### Finding the strain along [100] under uniaxial stress that gives BaSrAl8 (Cmmm) the wanted transverse strain

The question is simple to state: what strain along [100] under uniaxial stress gives BaSrAl8 (Cmmm) a transverse strain of −0.565 %, to within 0.060 %? Calculations with SevenNet-0 in SevenNet provide the answer. I can only run the calculation at the following settings: -1.6, -0.8, +0.8 and +1.6 %.

A run at −1.6 % comes first, and it yields 0.597 %. My result is too high at this point. Since a crystal that is stretched in one direction usually shrinks across it, the next setting should be +0.8 %. It gives −0.305 %.

A straight line through the last two runs reaches the target at about +1.49 %. The nearest setting available is +1.6 %, which gives −0.602 %. This result lies within the tolerance of the target value, so no further run is needed.